Aim: find among 12 crystals of space group I-4m2 one whose band gap is 3.997 eV, within 0.100 eV. Candidates are run one by one with G0W0@PBE in VASP. The crystal structures had been relaxed beforehand with PBEsol.

Known values of mean atomic mass for all candidates:

```
candidate  mean atomic mass (u)
Si3GeSn2                  65.72
MgScTe2I                  90.27
AlIn2N3                   49.77
Cd3Te2Se                 111.90
AlB2N3                    15.10
AlB2AsP2                  30.91
LaV2InO8                  40.30
TiGeO4                    30.75
Al2GaAs3                  58.08
LaAlSe3                   80.56
SnSiO4                    35.13
Ga2InAsP2                 65.19
```

Previous results suggest that, for crystals of space group I-4m2, the band gap is mostly smaller where the mean atomic mass is higher. Candidates are picked with this in mind.

A first run on MgScTe2I returns a band gap of 1.976 eV. As the result is below the target, the next candidate should have a lower mean atomic mass. AlIn2N3, at 49.77 u, comes out at 1.119 eV. AlIn2N3 went the wrong way, contrary to the rule of thumb. Clearly mean atomic mass does not settle the matter on its own, and we carry on. Since that is too low, AlB2N3 is run next for its lower mean atomic mass (15.10 u). It gives 4.585 eV. Linear estimate from the last two results: a mean atomic mass of about 20.98 u. The closest remaining candidate is TiGeO4, at 30.75 u, which gives 4.323 eV. That is too high, so a crystal with a higher mean atomic mass is next: SnSiO4, whose mean atomic mass is 35.13 u. It gives 4.059 eV. That is the one. Five runs in all.